### Search for a given formation energy among crystals that contain aluminium

The question was which of 12 crystals that contain aluminium had a formation energy of -0.148 eV/atom, within 0.030 eV/atom. The formation energy was calculated for one candidate at a time with PBE in CP2K.

Earlier calculations had given the mean nearest-neighbour distance for each candidate, listed in the table below.

| candidate | structure | mean nearest-neighbour distance (Å) |
|---|---|---|
| TiAl2W | P4/mmm | 2.757 |
| Al2PN | P3m1 | 2.038 |
| Al2GaPt2 | P3m1 | 2.546 |
| AlGaCu2Te4 | I-4 | 2.628 |
| Al4Ni3 | C2/m | 2.416 |
| Al6AsN5 | P3m1 | 1.947 |
| InAlSb2 | Ima2 | 2.745 |
| GaAlN2 | R3m | 1.920 |
| Sc2AlC2 | I4/mmm | 2.080 |
| AlGaTl4Sb6 | Pm | 2.811 |
| TiAl2Co3 | P-3m1 | 2.491 |
| Al3Ga2Sb2As3 | Cm | 2.535 |

In earlier results for crystals that contain aluminium, those with a larger mean nearest-neighbour distance tended to have a higher formation energy. Candidates were chosen with this in mind.

Al3Ga2Sb2As3 was calculated first. Its formation energy was -0.317 eV/atom. The value lay below the target, so InAlSb2, with a larger mean nearest-neighbour distance (2.745 Å), followed. It gave -0.149 eV/atom. The search ended here, since this was the crystal that had been sought.